### Tuning the volume per atom of V2SiC (R-3m) through the biaxial strain in the (0001) plane

To find the biaxial strain in the (0001) plane at which V2SiC (R-3m) attains a volume per atom of 11.37 Å³, within 0.02 Å³, we performed a series of PBEsol calculations with Quantum ESPRESSO. Since runs are possible only at 0, +0.75, +1.5 and +2.25 %, the answer is restricted to these values.

At 0 %, the initial run gives 11.23 Å³. It is known that stretching a crystal usually gives it more volume. As the current result was too low, this pointed to +1.5 % as the next setting, and the run there gave 11.43 Å³. A straight line through the last two results reaches the target at about +1.05 %. The nearest available setting is +0.75 %, which gives 11.33 Å³. Between the neighbouring settings +0.75 % and +1.5 % the result passes the target of 11.37 Å³, yet neither setting gives a value within the tolerance, so the search concluded without a match. The nearer result belongs to +0.75 % (11.33 Å³), and interpolating linearly suggests the target would be met at about +1.05 %.